## Crystals that contain aluminium: looking for a chosen elastic constant C12

The aim is to find, among 14 crystals that contain aluminium, one whose elastic constant C12 is 83 GPa to within 4 GPa. Each candidate is calculated in turn with PET-OMat-S, using UPET.

For each candidate, the volume per atom from earlier calculations is as follows.

| candidate | volume per atom (Å³) |
|---|---|
| LiAl2HgPd4 (R-3m) | 15.4 |
| Al6CuRh (P-6m2) | 15.6 |
| AlIn5Sb3As3 (P3m1) | 31.9 |
| YMnAl (P4/nmm) | 20.5 |
| ThAl8Pd4 (I4/mmm) | 16.7 |
| AlInSbAs (P3m1) | 29.7 |
| AlRhRuW (P4mm) | 14.3 |
| AlIn6As3P4 (R3m) | 26.9 |
| TaMnAl10 (P312) | 15.4 |
| AlCu3Pt (R3m) | 13.4 |
| Ta3Al4C6 (R-3m) | 11.4 |
| Al2Co2Cu (R3m) | 12.8 |
| AlBPN (P3m1) | 11.6 |
| Ti2Al3NiRu4 (P4mm) | 13.8 |

For crystals that contain aluminium, earlier calculations suggest that the volume per atom and the elastic constant C12 tend to move in opposite directions: a larger volume per atom mostly means a lower elastic constant C12. That guides which candidate to try.

First up is Ta3Al4C6, with an elastic constant C12 of 147 GPa. Being too high, this points towards a larger volume per atom. The candidate YMnAl, with a volume per atom of 20.5 Å³, gives 31 GPa. A straight line through the last two results puts the target at a volume per atom of about 16.4 Å³. Of the candidates left, ThAl8Pd4 comes nearest (16.7 Å³), and it gives 76 GPa. From a straight line through the last two results, the target lies at a volume per atom of about 16.1 Å³. The best match left is Al6CuRh, with 15.6 Å³, and it gives 134 GPa. We are closing this search with no hit. Judging by the results so far and the rule we searched by, the volume per atom of the wanted crystal should lie between 15.6 Å³ and 16.7 Å³. None of the untried candidates has a volume per atom in that interval. The closest was ThAl8Pd4, with 76 GPa.